**Screening crystals of space group R-3m by shear modulus**

One at a time, 9 crystals of space group R-3m are calculated with PET-OMat-S+D3(BJ) in UPET until one has a shear modulus of 49 GPa, within 2 GPa.

Each candidate has a known volume per atom from earlier calculations. They are as follows.

```
candidate   volume per atom (Å³)
CsPt2Te3                  32.066
MgCl2                     22.048
BaNb2P2O11                15.011
P2Se3                     20.492
YInN2                     13.542
Zr3Si3N8                  10.872
InBi3S6                   24.635
As2Te2Se                  25.728
Bi2Se2S                   27.294
```

Earlier results for crystals of space group R-3m show that those with a larger volume per atom mostly have a lower shear modulus. This guides the choice here, though the rule is drawn from crystals of space group R-3m only.

The search starts with As2Te2Se, whose shear modulus comes out at 24 GPa. The result falls short. Choosing a smaller volume per atom leads to P2Se3 (20.492 Å³), which gives 21 GPa. This breaks the rule of thumb, as P2Se3 lies further from the target. Volume per atom is not everything, so the search carries on. Since the value is too low, BaNb2P2O11 is chosen for its smaller volume per atom of 15.011 Å³. Its result is 49 GPa. This crystal is the one sought. The search is complete after three runs.